# Biaxial strain in the (0001) plane and the minimum direct gap of MoS2 (P6_3/mmc)

The target was a minimum direct gap of 2.409 eV, within 0.010 eV, for MoS2 (P6_3/mmc), to be reached by choosing the biaxial strain in the (0001) plane. The calculations were done with HSE06@PBE in GPAW. Before these calculations, all structures were relaxed with PBE+D3(BJ). Runs were possible only at -1.5, -1, -0.5 and 0 %.

The search began at 0 %, which gave 2.347 eV. Starting from an extreme setting gave a value that was too low. With every remaining setting on one side, -1 % was tried next, and the result was 2.480 eV. The straight line through the two latest points met the target at about -0.47 %. At -0.5 %, the nearest available setting, the result was 2.413 eV. That value was close enough to 2.409 eV, and the search stopped there, having taken three runs.